### BaZrO3 (cubic perovskite): determination of the biaxial strain in the (111) plane that yields a specified volume per atom

At which biaxial strain in the (111) plane does BaZrO3 (cubic perovskite) attain a volume per atom of 15.25 Å³, within 0.04 Å³? The question was addressed by a series of MACE-MPA-0 calculations in MACE 0.3.16. Only the settings -2, -1, 0, +1 and +2 % can be used for the runs.

The first run, at 0 %, gave 15.42 Å³. It is known that stretching a crystal usually gives it more volume. Because the current value is too high, -1 % was chosen next, and it yielded 15.24 Å³. The required value of 15.25 Å³ is reproduced within the tolerance. No further settings were tried.